Searching among films that contain cadmium for a target ionisation energy

Task: among 15 films that contain cadmium, find one with an ionisation energy of 5.238 eV to within 0.040 eV. Candidates are calculated one after another with r2SCAN in VASP 6.6.1.

Earlier calculations give the band gap for all candidates, collected in this table.

| candidate | crystal structure | film | band gap (eV) |
|---|---|---|---|
| CdS(11-20) | wurtzite | 10.3 Å | 2.175 |
| CdPbSe2(10-10) | P6_3mc | 3.7 Å | 1.551 |
| MgZn3Cd2S6(10-10) | P31m | 5.9 Å | 2.953 |
| Cd5Se2S3(010) | Cm | 8.4 Å | 1.952 |
| CdBiS2Br(100) | C2/m | 6.6 Å | 1.131 |
| Cd5Se4S(100) | Immm | 7.9 Å | 0.468 |
| Cd3Te2Se(010) | Imm2 | 6.7 Å | 1.879 |
| Cd5Te4Se(100) | I-4m2 | 6.8 Å | 1.682 |
| Cd5TeSe2S2(100) | I-4m2 | 8.6 Å | 1.528 |
| CdTiO3(10-11) | R-3 | 4.3 Å | 2.730 |
| CdSe(110) | zinc blende | 4.3 Å | 2.274 |
| Cd2TeS(11-20) | R3m | 8.7 Å | 1.817 |
| MgCdSe2(11-20) | R3m | 10.8 Å | 2.340 |
| HgCdTe2(11-20) | R3m | 9.4 Å | 1.265 |
| Cd5SeS4(11-20) | R3m | 6.2 Å | 2.099 |

For films that contain cadmium, past results show band gap and ionisation energy mostly rising together: a larger band gap, a higher ionisation energy. That steers the search.

The first run is CdTiO3(10-11), giving 6.062 eV.

Too high, so we chose Cd5TeSe2S2(100), with a smaller band gap of 1.528 eV. It gives 5.652 eV.

Since the value exceeds the target, the next candidate is CdBiS2Br(100), whose band gap is smaller at 1.131 eV. Its result is 5.222 eV.

CdBiS2Br(100) does it, with 5.222 eV. That is three runs in total.